Which of 9 crystals that contain indium has a volume per atom of 18.052 Å³, within 0.300 Å³? The volume per atom is calculated with TM in VASP, one candidate at a time. The search is guided by the mean atomic mass, which is known for all candidates:

\begin{tabular}{lrr}
\hline
candidate & structure & mean atomic mass (u) \\
\hline
AlIn3As3N & P3m1 & 76.3 \\
In3NiCu & P3m1 & 93.3 \\
InN & zinc blende & 64.4 \\
InAuS2 & I-42d & 94.0 \\
InNiSb & half-Heusler & 98.4 \\
MgZrInIr & F-43m & 105.6 \\
In2Au2SnSb & P-4m2 & 144.0 \\
In2O3 & R3m & 55.5 \\
LiInSe2 & R-3m & 69.9 \\
\hline
\end{tabular}

Earlier results for crystals that contain indium show that those with a higher mean atomic mass mostly have a larger volume per atom. This guides the choice of candidates.

1. The search begins with InNiSb, and the result is 19.505 Å³.
2. This is too high, so a crystal with a lower mean atomic mass is taken next: In3NiCu, with 93.3 u. It gives 17.853 Å³.

This matches the target of 18.052 Å³ within the tolerance. The crystal sought has been found.